Search among crystals of space group P2_1/c for a given band gap

Using HSE06@PBE in GPAW 26.7.0, candidates from 13 crystals of space group P2_1/c are calculated one after another until one has a band gap of 4.0 eV, within 0.1 eV. The geometries come from an earlier relaxation with PBE. Each candidate's mean atomic mass is known beforehand, as listed below.

| candidate | mean atomic mass (u) |
|---|---|
| Na2TaSbO6 | 44.5 |
| SrLiSbS3 | 52.1 |
| Pb2O3 | 92.5 |
| NbAlO4 | 30.6 |
| RbPH2O4 | 22.8 |
| Na2ZnS2 | 35.1 |
| Ba2Bi2O5 | 85.8 |
| TaNO | 70.3 |
| BaPSe3 | 81.0 |
| YNbO4 | 41.0 |
| CsBSe3 | 76.1 |
| Sr2Bi2O5 | 74.8 |
| Ca2Bi2O5 | 64.2 |

Earlier results for crystals of space group P2_1/c show that those with a higher mean atomic mass mostly have a smaller band gap. This guides the choice here.

First: Ba2Bi2O5, with a band gap of 3.1 eV. Too low. Next comes TaNO, with a lower mean atomic mass of 70.3 u, giving 3.3 eV. To bring the value up, SrLiSbS3 follows, whose mean atomic mass of 52.1 u is lower. Result: 2.3 eV. This runs against the rule of thumb: SrLiSbS3 lands further from the target. Mean atomic mass is not the only factor. To bring the value up, RbPH2O4 follows, whose mean atomic mass of 22.8 u is lower. Result: 6.9 eV. A linear estimate gives a mean atomic mass of about 41.3 u. The closest remaining candidate is YNbO4, at 41.0 u, with 4.0 eV. This crystal is the one looked for, found after five runs.